### Search over biaxial strain in the (0001) plane for a target mean nearest-neighbour distance in MgHf2ZnO6 (R3)

For MgHf2ZnO6 (R3), we vary the biaxial strain in the (0001) plane until the mean nearest-neighbour distance matches 2.016 Å within 0.001 Å. All runs use PET-OMAD-S in UPET 0.3.1. The available settings are limited to -2.4, -1.6, -0.8 and 0 %.

A first run at 0 % gives a value of 2.025 Å. So far the result is too high. From physics, stretching a crystal usually moves its atoms apart. This points to -1.6 %, and the run gives 2.009 Å. From a straight line through the two most recent runs, the target lies at roughly -0.90 %. At -0.8 %, the closest available setting, we find 2.017 Å. This satisfies the tolerance, and the search concludes.